We seek the pressure at which CaLaTi2O6 (Fm-3m) has a density of 5.250 g/cm³, within 0.008 g/cm³. The answer comes from PBE calculations in GPAW 26.7.0. The calculations can be done at 0, 1.5, 3, 4.5 and 6 GPa only.

The first run, at 0 GPa, gives 5.090 g/cm³. A value that is too low calls for a change of setting. Since pressure raises the density, the change went toward 3 GPa. This gave 5.172 g/cm³. A linear estimate from the last two runs points to about 5.9 GPa. We run the closest setting, 6 GPa, and get 5.250 g/cm³. This matches the target within the tolerance, so the search ends after three runs.